Among 16 films with (11-20) faces, we seek one whose surface energy is 1.325 J/m² within 0.090 J/m², calculating candidates one by one with r2SCAN in the unnamed plane-wave code.

Previous calculations provide the mean nearest-neighbour distance for all of the candidates. These values are given below.

| candidate | crystal structure | film | mean nearest-neighbour distance (Å) |
|---|---|---|---|
| Ga4SbAsP2(11-20) | R3m | 8.1 Å | 2.39 |
| TiNiSi4(11-20) | R-3m | 7.3 Å | 2.32 |
| SnGeSiC(11-20) | R3m | 9.4 Å | 2.05 |
| ThPb(11-20) | R-3m | 7.0 Å | 3.31 |
| In5Sb2AsP2(11-20) | R3m | 8.7 Å | 2.62 |
| GaInSb2(11-20) | P3m1 | 6.8 Å | 2.69 |
| Nb2SbC(11-20) | P6_3/mmc | 5.0 Å | 2.30 |
| BaSrO2(11-20) | R-3m | 9.6 Å | 2.50 |
| W2SiC(11-20) | P-6m2 | 7.4 Å | 2.20 |
| VMoN2(11-20) | P-6m2 | 4.2 Å | 1.99 |
| MgSc2N(11-20) | P6_3/mmc | 6.4 Å | 2.32 |
| ZrHfTiN3(11-20) | P3m1 | 6.3 Å | 2.06 |
| MgSiN2(11-20) | P3m1 | 10.8 Å | 1.76 |
| ScInCdO4(11-20) | R3m | 7.0 Å | 2.07 |
| Ti2AlN(11-20) | P6_3/mmc | 6.0 Å | 2.17 |
| MoB2(11-20) | P6/mmm | 6.0 Å | 1.93 |

Which candidate to try is decided with reference to films with (11-20) faces, for which earlier work shows that a larger mean nearest-neighbour distance is mostly accompanied by a lower surface energy. Starting with VMoN2(11-20), one obtains a surface energy of 2.664 J/m². This is too high, so a crystal with a larger mean nearest-neighbour distance is taken next: In5Sb2AsP2(11-20), whose mean nearest-neighbour distance is 2.62 Å. It gives 0.463 J/m². A straight line through the last two results puts the target at a mean nearest-neighbour distance of about 2.37 Å. Of the remaining candidates, Ga4SbAsP2(11-20) comes nearest (2.39 Å), and it gives 0.627 J/m². The next candidate, ScInCdO4(11-20), has a smaller mean nearest-neighbour distance, namely 2.07 Å, since the last result was too low. Its value is 1.111 J/m². As the result falls short of the target, the next candidate should have a smaller mean nearest-neighbour distance. SnGeSiC(11-20), with 2.05 Å, yields 1.260 J/m². This crystal therefore meets the requirement, and the search is complete.